**Exercise: choosing from oxygen interstitials by defect formation energy**

The target was a defect formation energy of -0.80 eV, with a tolerance of 0.20 eV, and the candidates were 12 oxygen interstitials. Each run used MACE-MPA-0 in MACE and covered a single candidate.

The table below lists the maximum shift of a host atom of each candidate, taken from earlier calculations.

| candidate | crystal structure | defect | max. shift of a host atom (Å) |
|---|---|---|---|
| MgZn2Cd3O6 | P3m1 | O interstitial, cell of 37 atoms | 0.63 |
| LaRu3C2 | P6/mmm | O interstitial, cell of 37 atoms | 0.66 |
| ZrHf2TiO8 | Pm | O interstitial, cell of 25 atoms | 0.50 |
| Zn2TeSe | Cm | O interstitial, −1.5% biaxial strain in the (11-20) plane, cell of 33 atoms | 0.59 |
| KSnAs | P6_3mc | O interstitial, cell of 25 atoms | 0.36 |
| Ta2NbN3 | P-62c | O interstitial, cell of 37 atoms | 0.22 |
| InAg3 | Cu3Au type | O interstitial, cell of 33 atoms | 0.26 |
| Mg7ZnO8 | C2/m | O interstitial, cell of 33 atoms | 0.65 |
| MgGeN2 | P3m1 | O interstitial, +1.6% biaxial strain in the (0001) plane, cell of 37 atoms | 0.62 |
| Nb15In | Pm-3m | O interstitial, cell of 33 atoms | 0.38 |
| Cu | fcc | O interstitial, cell of 28 atoms | 0.16 |
| PtSnS4 | Imma | O interstitial, cell of 25 atoms | 0.57 |

The choice was guided by earlier results for oxygen interstitials: among them, a larger maximum shift of a host atom mostly came with a higher defect formation energy.

The search started with the O interstitial in KSnAs. Its defect formation energy was -2.69 eV.

Since the value was below the target, the search moved to a larger maximum shift of a host atom with the O interstitial in PtSnS4, at 0.57 Å, which gave -0.84 eV.

With the value inside the tolerance around the target of -0.80 eV, this crystal was the answer, found after two runs.